The target is a density of 3.40 g/cm³ ± 0.03 g/cm³ for KSn2Cl5 (I4/mcm). The pressure is varied and each setting is evaluated with PBE in the unnamed code. Calculations are available only at the following settings: 0, 1, 2 and 4 GPa.

An initial run at 0 GPa gives 3.18 g/cm³. The result so far is too low. Given that pressure raises the density, 1 GPa is chosen next and yields 3.42 g/cm³. This meets the target of 3.40 g/cm³ within tolerance, and the search stops.